PBE+D3(BJ) calculations in GPAW locate the strain along [1-100] under uniaxial stress that gives Te (P3_121) a density of 6.681 g/cm³, within 0.005 g/cm³. The available runs cover 0, +1, +2 and +3 % and no settings in between.

At +2 %, the first run yields 6.616 g/cm³. The current result is too low, and stretching a crystal usually lowers its density. The search therefore tries +1 % next and obtains 6.648 g/cm³. The linear estimate from the last two runs puts the target near 0.0 %. We run the closest setting, 0 %, and get 6.680 g/cm³. That result meets the tolerance, and the search ends after three runs.